### Setting the magnetocrystalline anisotropy per volume of CoPt7 (Fm-3m) by biaxial strain in the (001) plane

The target is a magnetocrystalline anisotropy per volume of -0.357 MJ/m³ for CoPt7 (Fm-3m), within 0.020 MJ/m³. To find the biaxial strain in the (001) plane that gives it, runs with LDA in the unnamed code were made. At present, runs can be set up at -1, 0, +1 and +2 % only.

Starting at 0 %, the calculation yields 0.000 MJ/m³.

Since the value is too high and the direction is not yet known, a second run follows at +2 %, giving -0.362 MJ/m³.

The target of -0.357 MJ/m³ is met within the tolerance, and no further runs are needed.

An interpolation between the runs places exactly -0.357 MJ/m³ at about +1.97 %.